The task is to find, among 9 crystals that contain tungsten, one whose formation energy equals −0.719 eV/atom to within 0.040 eV/atom. Candidates are calculated one after another with PBE, using VASP 6.6.1. For each candidate, the mean nearest-neighbour distance is already known from previous calculations:

```json
[
  {"candidate": "TaW2", "structure": "I4/mmm", "mean nearest-neighbour distance (Å)": 2.7702},
  {"candidate": "W2SiGeO8", "structure": "Imm2", "mean nearest-neighbour distance (Å)": 1.8699},
  {"candidate": "ZrWS2", "structure": "Pmm2", "mean nearest-neighbour distance (Å)": 2.5346},
  {"candidate": "TaNb2WGe4", "structure": "R3m", "mean nearest-neighbour distance (Å)": 2.5869},
  {"candidate": "ZrWC2", "structure": "P-6m2", "mean nearest-neighbour distance (Å)": 2.2265},
  {"candidate": "TaWMo2", "structure": "Heusler", "mean nearest-neighbour distance (Å)": 2.7714},
  {"candidate": "Ta2WN3", "structure": "P-6", "mean nearest-neighbour distance (Å)": 2.0819},
  {"candidate": "NbCrWSi6", "structure": "I4mm", "mean nearest-neighbour distance (Å)": 2.5494},
  {"candidate": "Ir2RuWO8", "structure": "Pmmm", "mean nearest-neighbour distance (Å)": 1.9814}
]
```

The choice of candidates is guided by a trend seen in earlier results for crystals that contain tungsten, in which a larger mean nearest-neighbour distance is mostly accompanied by a higher formation energy.

The first candidate is ZrWC2, whose formation energy comes out as −0.430 eV/atom. With the value above the target, Ta2WN3 is chosen for its smaller mean nearest-neighbour distance of 2.0819 Å. Its result is −0.748 eV/atom. This is the crystal the search was meant to find, and it took two runs to reach it.